For GaInSbP (R3m), the strain along [0001] under uniaxial stress is varied until the transverse strain equals -0.18 % within 0.03 %. All runs use PBEsol in VASP 6.6.1. Runs can be performed at the following settings only: -1.6, -0.8, +0.8 and +1.6 %.

First, +1.6 % is tried, giving -0.32 %. So far the result is too low. It is known that a crystal that is stretched in one direction usually shrinks across it. The next setting was therefore -0.8 %, which gave 0.17 %. A straight line through the two latest results meets the target at about +0.91 %. The setting +0.8 % is taken as nearest and gives -0.16 %. This result lies within the tolerance, so no further runs are needed. Total: three runs.